Goal: find the pressure at which Ca5Se4O (I4/mmm) has a minimum direct gap of 2.09 eV within 0.01 eV, using r2SCAN calculations in VASP. All crystal structures had been relaxed with PBEsol before these calculations. Sampling is restricted to 0, 2, 4 and 8 GPa, with nothing in between.

A first calculation at 0 GPa returns 2.15 eV.
With the first run at a limit of the range and its value too high, the remaining choices all lie on one side. The run at 4 GPa yields 2.04 eV.
Drawing a straight line through the last two points puts the target near 2.2 GPa, so 2 GPa comes next and gives 2.10 eV.
The target of 2.09 eV is met within the tolerance, and the search is complete after three runs.